We searched for the strain along [100] under uniaxial stress that brought the band gap of SiO2 (rutile) to 7.22 eV, within 0.01 eV, using HSE06@PBE calculations in GPAW 26.7.0. Structural relaxation had been carried out earlier with PBE, and the relaxed structures were used as given. The available settings were -1, -0.5, 0, +0.5 and +1 %, and no runs were made at other values.

We started at 0 %, which gave 7.16 eV. The value was below the target. Since a single run gave no direction, we tried +1 % next, which gave 7.11 eV.

Drawing a straight line through the last two results gave about −1.20 % for the target. The run at −1 %, the nearest possible setting, gave 7.22 eV. At −1 %, the value of 7.22 eV met the target of 7.22 eV. In total, three runs were needed.